**Pressure as a handle on the lattice parameter a of In2PTe (Imma)**

The question is at which pressure the lattice parameter a of In2PTe (Imma) reaches 6.810 Å, within 0.009 Å. I answered it with r2SCAN+D3(BJ) calculations in VASP 6.6.1. We can only run at 0, 2, 4, 6 and 8 GPa, which means the closest match among those is the best we can report.

The first run, at 0 GPa, gives 6.959 Å.

The value so far is too high. Since pressure usually shortens the lattice parameters, the next setting to try is 4 GPa, which gave 6.855 Å.

A straight-line fit to the last two runs points to about 5.7 GPa. The nearest setting is 6 GPa, with a result of 6.809 Å.

That's within the tolerance, so the search is done.